## Search over biaxial strain in the (110) plane for a prescribed strain normal to the plane of AlP (zinc blende)

Objective: find the biaxial strain in the (110) plane at which the strain normal to the plane of AlP (zinc blende) reaches 1.58 % within 0.10 %. Each run is a PBE calculation in GPAW. Runs are available only at the following settings: -2.4, -1.2, +1.2 and +2.4 %.

The first run is made at -1.2 % and gives 0.78 %. As a crystal that is stretched in a plane usually gets thinner across it, a value that is too low indicates on which side to continue. The next run uses -2.4 % and yields 1.63 %. The result agrees with the target of 1.58 % within the tolerance. The search is complete after two runs. An interpolated estimate for reaching exactly 1.58 % is -2.33 %.